### Search over share of Se replaced by S for a target band gap of Hf3TeSe5 (single layer)

Which share of Se replaced by S gives Hf3TeSe5 (single layer) a band gap of 0.792 eV, within 0.020 eV? Runs with PBE in VASP settle it. Calculations are limited to the settings 0, 20, 60, 80 and 100 %.

A first calculation at 60 % yields 0.737 eV. Too low. With a single point the direction is unknown, so we try 20 %, which gives 0.478 eV. Wrong direction. The run at 100 %, on the opposite side, gives 0.919 eV. A straight line through the last two runs reaches the target near 77 %. The nearest available setting is 80 %, which gives 0.799 eV. This meets the target: at 80 % the value is 0.799 eV.